Screening crystals that contain thorium by transverse speed of sound

I look for a transverse speed of sound of 1.27 km/s, within 0.06 km/s, among 12 crystals that contain thorium. Each candidate is calculated separately with r2SCAN in VASP. Earlier calculations give the mean nearest-neighbour distance of each candidate:

| candidate | mean nearest-neighbour distance (Å) |
|---|---|
| ThIr (Cmcm) | 2.90 |
| ThRu2Ge2 (I4/mmm) | 2.61 |
| ThPb3 (Cu3Au type) | 3.46 |
| ThP (CsCl type) | 3.08 |
| ThRh3 (Cu3Au type) | 2.90 |
| ThBrN (P4/nmm) | 2.68 |
| ThSn3 (Cu3Au type) | 3.35 |
| ThAl (Cmcm) | 2.91 |
| ThSiO4 (I4_1/amd) | 1.76 |
| ThPt3 (Cu3Au type) | 2.98 |
| ThSc3 (Cu3Au type) | 3.35 |
| ThN (rock salt) | 2.58 |

I rely on a trend seen in earlier results for crystals that contain thorium: a larger mean nearest-neighbour distance usually means a lower transverse speed of sound. I start with ThSc3. Its transverse speed of sound comes out at 2.38 km/s. That is above the target. Next is ThPb3, with a larger mean nearest-neighbour distance of 3.46 Å. Result: 1.25 km/s. This crystal meets the target. Done after two runs.